**Comparing crystals of three elements against a target density**

Among 13 crystals of three elements, we look for one with a density of 4.88 g/cm³, within 0.20 g/cm³, calculating each candidate separately with PBE in VASP. The candidates and their known values of the mean atomic mass are given below.

\begin{tabular}{lrr}
\hline
candidate & structure & mean atomic mass (u) \\
\hline
PtSi4Ge & P-6m2 & 63.3 \\
CaB3C3 & P4/mmm & 15.5 \\
MgZn4O & R3m & 50.3 \\
NaBe6Hg & Fm-3m & 34.7 \\
In3PN2 & C2/m & 67.2 \\
PrScO & I4\_1md & 67.3 \\
MgSc2C2 & I4/mmm & 27.6 \\
CsV3Ag & Pm-3m & 78.7 \\
InSb2As3 & P4mm & 97.2 \\
PdIrSi4 & P4/mmm & 68.5 \\
Ga4P3N & Pmm2 & 48.2 \\
HfNbTe4 & P-3m1 & 130.3 \\
PdPt3S8 & P-3m1 & 79.0 \\
\hline
\end{tabular}

Among crystals of three elements, a higher mean atomic mass mostly goes with a higher density, according to earlier results. The search uses this to choose the next candidate. We start with MgSc2C2, which gives 2.58 g/cm³. Too low. A higher mean atomic mass should help, so PrScO (67.3 u) comes next and yields 5.62 g/cm³. Next comes PtSi4Ge, whose mean atomic mass of 63.3 u is closest to the linear estimate of 57.6 u. Its result is 6.29 g/cm³. The result for PtSi4Ge moved away from the target, against the rule of thumb, so the mean atomic mass does not account for everything. The search goes on. To bring the value down, the search moves to a lower mean atomic mass. With 34.7 u, NaBe6Hg is chosen, and it gives 4.87 g/cm³. The result is close enough to 4.88 g/cm³, so this crystal is the one the search was looking for.